## Locating a crystal of a given band gap among crystals of four elements

Among 9 crystals of four elements, we look for a band gap of 0.70 eV, within 0.10 eV, and run r2SCAN in VASP on one candidate at a time.

For every candidate, we know the mean atomic mass in advance, as the table shows.

| candidate | structure | mean atomic mass (u) |
|---|---|---|
| ZnPb3Se2S2 | P3m1 | 114 |
| NaMgGaO3 | C2/c | 28 |
| In3BP2N2 | P-4m2 | 56 |
| CdPbTeSe | Pmm2 | 132 |
| Cs4CdNi3F12 | R-3m | 52 |
| CdCu2GeTe4 | I-4 | 103 |
| Li4AlGa3O8 | P1 | 24 |
| Ca2ZrSnO6 | Pm | 39 |
| GaIn3Tl4C6 | Pm | 93 |

The choice follows a trend in earlier results for crystals of four elements: a higher mean atomic mass usually comes with a smaller band gap.

The first candidate is ZnPb3Se2S2, and its band gap comes out as 1.27 eV. Too high. The next candidate, CdPbTeSe, has a higher mean atomic mass (132 u) and yields 0.74 eV. This crystal is the one the search looks for, so it ends here.